### Finding the share of Se replaced by Te that gives Sn4Se3S5 (R3m) a chosen volume per atom

Using PBE in GPAW, I searched for the share of Se replaced by Te at which Sn4Se3S5 (R3m) has a volume per atom of 27.4 Å³, with a tolerance of 0.1 Å³. Only a fixed set of settings was available for the calculations, namely 0, 33.3, 66.7 and 100 %, so the answer has to be one of these.

A first run was made at 33.3 %, and the result is 26.6 Å³.

Since this is too low and a single run gives no direction, a second run followed at 0 %, giving 25.7 Å³.

The last two runs, joined by a straight line, point to about 63 %. At 66.7 %, the closest setting to that, the value is 27.4 Å³.

This lies close enough to the target of 27.4 Å³, and the search was therefore stopped after three runs.